Target band gap: candidates from crystals of space group Cm

This search goes through 13 crystals of space group Cm one at a time, calculating the band gap with PBE in Quantum ESPRESSO, until one reaches 0.848 eV within 0.100 eV. These runs used structures relaxed previously with LDA. For guidance, the known mean atomic mass of each candidate:

```
candidate,mean atomic mass (u)
Al2GaInO6,33.5
In2SbP,95.6
LaYSc2O6,41.4
AlGa3P4,45.0
CrPdSeO,63.3
Cs2Pb2Br3Cl3,102.6
ZrSiN2O,32.7
PdPTe,88.3
Ga3AlAs4,67.0
Fe2NiPdPt2,111.2
Cs2Ge2Br3Cl3,75.7
SiGeN2O,28.9
Ga3AlN4,36.5
```

Previous results suggest that, for crystals of space group Cm, the band gap is mostly smaller where the mean atomic mass is higher. Candidates are picked with this in mind.

The first candidate is ZrSiN2O, and its band gap comes out as 2.893 eV. That is too high, so a crystal with a higher mean atomic mass is next: Cs2Ge2Br3Cl3, whose mean atomic mass is 75.7 u. It gives 0.347 eV. A straight line through the last two results puts the target at a mean atomic mass of about 67.2 u. Of those left, Ga3AlAs4 (67.0 u) is nearest, and it gives 0.808 eV. That is the one. Three runs in all.